# Point defects in crystals that contain selenium screened for a target change in volume per atom

Calculations with r2SCAN+D3(BJ)-ATM in the unnamed plane-wave code are used to identify which of 11 point defects in crystals that contain selenium has a change in volume per atom of −0.783 %, to within 0.100 %. They are done one candidate at a time. Values of the distance to the site's neighbours from earlier calculations are available for all candidates and are listed below.

| candidate | crystal structure | defect | mean distance to neighbours (Å) |
|---|---|---|---|
| TiNbW2Se4S4 | P-6m2 | 25% Sb | 2.89 |
| BiSbTe2Se | P-1 | Cl-doped, cell of 30 atoms | 2.96 |
| Mo2Te3Se | P3m1 | Bi-doped, cell of 24 atoms | 2.82 |
| Hf2TeSe2S | P3m1 | 25% I | 2.93 |
| InSe | P-6m2 | Zn-doped, cell of 32 atoms | 2.69 |
| Ga2In2Se3S | P3m1 | 8.33% As | 2.42 |
| ZrHf2Se6 | C2/m | Bi-doped, cell of 54 atoms | 3.02 |
| CuAgHgSiSe4 | I-4 | In-doped, cell of 32 atoms | 2.74 |
| CdCu2SnSe4 | I-42m | Al-doped, cell of 32 atoms | 2.40 |
| WMoSeS3 | P3m1 | 25% Bi | 2.62 |
| WMo3SeS7 | P3m1 | Cl-doped, cell of 48 atoms | 2.52 |

Earlier results for point defects in crystals that contain selenium show that those with a larger distance to the site's neighbours mostly have a larger change in volume per atom. This guides the choice of the next candidate.

The first candidate is WMoSeS3 with 25% Bi, and its change in volume per atom comes out as 5.008 %. The result exceeds the target. The next candidate therefore has a smaller distance to the site's neighbours: Al-doped CdCu2SnSe4 (2.40 Å), which gives −1.804 %. The last two results indicate, by a linear estimate, a distance to the site's neighbours of roughly 2.43 Å. Among those left, Ga2In2Se3S with 8.33% As with 2.42 Å is nearest, and its result is −1.181 %. This is too low, so a crystal with a larger distance to the site's neighbours is chosen next: Cl-doped WMo3SeS7, with a distance to the site's neighbours of 2.52 Å. It gives −0.115 %. The search is therefore concluded without a crystal that meets the target of −0.783 %. On the evidence collected and by the search rule, the distance to the site's neighbours of the wanted crystal should lie between 2.42 Å and 2.52 Å. No candidate that has not yet been computed lies in this range. Of the crystals examined, Ga2In2Se3S with 8.33% As came closest, with −1.181 %.